### The formation energy of crystals of space group P3m1 and the search for a target value

Which of 10 crystals of space group P3m1 has a formation energy of -0.60 eV/atom, within 0.03 eV/atom? The formation energy is calculated with PET-OMat-S+D3(BJ) in UPET, one candidate at a time.

Earlier calculations give the volume per atom of each candidate:

```
candidate  volume per atom (Å³)
MgSiN2                    10.80
Zn2SeS                    21.05
Al4Te2SeS                 26.51
In2TeSe                   32.16
GaIn3S4                   24.95
Ga5InSb6                  29.86
Ga4Se3S                   23.75
Ga2InSb3                  30.86
In4Te2SeS                 31.53
Ga2InP3                   21.94
```

For crystals of space group P3m1, earlier results link a larger volume per atom mostly to a higher formation energy. The next candidate is picked accordingly.

For Ga5InSb6, tried first, the formation energy comes out at -0.06 eV/atom. The result is too high. Zn2SeS, with the smaller volume per atom of 21.05 Å³, follows and gives -0.75 eV/atom. Linear estimate from the last two results: volume per atom about 22.97 Å³. Closest remaining: Ga4Se3S at 23.75 Å³, result -0.59 eV/atom. So this crystal is the one sought.